### Screening of crystals of space group C2/m for a chosen effective hole mass

This search covers 13 crystals of space group C2/m. It looks for an effective hole mass of 0.38 mₑ, within 0.04 mₑ. Each run is a PBEsol calculation in VASP for a single candidate. Earlier calculations give the band gap for every candidate. The table lists them.

\begin{tabular}{lr}
\hline
candidate & band gap (eV) \\
\hline
Na3Sc2InS6 & 1.6 \\
Mg2CdC3N6 & 2.8 \\
Sc3GaN4 & 0.5 \\
LaLuO3 & 3.8 \\
La2YAu3O6 & 2.5 \\
In2IBr & 0.8 \\
YSc4InN6 & 0.7 \\
HfCu2Se3 & 0.4 \\
Hf2N2O & 1.9 \\
Al3In5N8 & 1.2 \\
Sc3BiN4 & 0.6 \\
Si3SnO8 & 3.3 \\
LiAu7O4 & 0.4 \\
\hline
\end{tabular}

For crystals of space group C2/m, earlier results link the band gap to the effective hole mass. A larger band gap mostly means a larger effective hole mass. Candidates are chosen accordingly. The first candidate is La2YAu3O6. Its effective hole mass comes out as 1.33 mₑ. The value lies above the target. So the next candidate should have a smaller band gap. Sc3GaN4 is chosen, at 0.5 eV. Its result is 0.45 mₑ. Since the value is too high, HfCu2Se3 follows. Its band gap of 0.4 eV is smaller. The calculation gives 0.37 mₑ. This is the crystal looked for. The search concludes.